The aim here is a change in volume per atom of −7.54 % for SrTiO3 (P4mm), accurate to 0.30 %, and the setting to vary is the pressure. All runs use PBE+SOC in SIESTA. The calculations are limited to a fixed set of settings, namely 5, 10, 15 and 20 GPa, and no values in between are available.

Starting at 10 GPa, we find −5.37 %. The result lies above the target, and one run alone does not tell us the direction. At 5 GPa we get −3.06 %. If we draw a straight line through the last two points, it meets the target near 14.7 GPa. We take 15 GPa, the closest setting we have, and obtain −7.47 %. This is within the tolerance, and the search is complete after three runs.